**The effective electron mass of crystals that contain silicon and selection of a candidate with the target value**

The aim was to find which of 13 crystals that contain silicon has an effective electron mass of 0.544 mₑ to within 0.020 mₑ. Candidates were calculated one after another with VASP 6.6.1 at the MS2 level. The crystal structures had been relaxed beforehand with PBE. For each candidate, the band gap obtained in earlier calculations is summarized in the table below.

| candidate | structure | band gap (eV) |
|---|---|---|
| Zr2Si2GeSnN8 | Pm | 2.06 |
| MgSiN2 | Pna2_1 | 4.29 |
| Si2GeN4 | Pm | 3.71 |
| SiO2 | Fd-3m | 5.76 |
| Mg4SiGeO8 | P3m1 | 4.13 |
| SiGe2SnO8 | P-1 | 1.81 |
| Si4SnC5 | Imm2 | 1.07 |
| ZnHgSiTe4 | I-4 | 1.30 |
| TiSiSn2O8 | Immm | 2.09 |
| ZnHgSiS4 | I-4 | 2.04 |
| Si9Ge | R3m | 0.99 |
| SiGeO4 | P2_1 | 4.36 |
| Si5Sn3 | P-43m | 0.81 |

The choice of the next candidate was based on earlier results for crystals that contain silicon, according to which a larger band gap is mostly accompanied by a larger effective electron mass.

For Si9Ge, the first candidate, the effective electron mass was calculated as 0.280 mₑ.

A crystal with a larger band gap was required, since the result was too low. For TiSiSn2O8, with 2.09 eV, the calculation yielded 1.097 mₑ.

A straight line through the last two results put the target at a band gap of about 1.35 eV. Of the candidates left, ZnHgSiTe4 came nearest, at 1.30 eV, and gave 0.146 mₑ.

Fitting a straight line to the last two results pointed to a band gap of about 1.63 eV. Next was SiGe2SnO8, with 1.81 eV, the nearest available. Result: 0.236 mₑ.

The value being below the target, the next candidate was Zr2Si2GeSnN8, which has a larger band gap (2.06 eV). It gave 0.549 mₑ.

With 0.549 mₑ, Zr2Si2GeSnN8 satisfies the target of 0.544 mₑ, and the search was concluded after five runs.